Setting biaxial strain in the (0001) plane to reach a chosen density in AlGaIn4As6 (P3m1)

At which biaxial strain in the (0001) plane does the density of AlGaIn4As6 (P3m1) reach 5.38 g/cm³, within 0.01 g/cm³? This is determined here through LDA calculations in GPAW. The admissible settings are limited to 0, +0.8, +1.6 and +2.4 %.

At 0 %, the initial calculation yields 5.44 g/cm³.

At this stage the result is too high. It is known that stretching a crystal usually lowers its density. The search therefore moves to +0.8 %, where the value is 5.38 g/cm³. With this result inside the tolerance, the search stops.